For VMoO5 (P4/n), the biaxial strain in the (001) plane is varied until the volume per atom lies within 0.020 Å³ of 13.554 Å³. The volume per atom at each setting is calculated with rev-vdW-DF2 in VASP. Runs are available only at -2.4, -1.2, 0, +1.2 and +2.4 %.

At -1.2 %, the starting point, the result is 13.184 Å³. The result so far is too low. Since stretching a crystal usually gives it more volume, the next run uses 0 %, which gives 13.378 Å³. A straight line through the last two runs reaches the target at about +1.1 %. The nearest available setting, +1.2 %, gives 13.540 Å³. The result matches the target of 13.554 Å³ within the tolerance, so the search stops after three runs.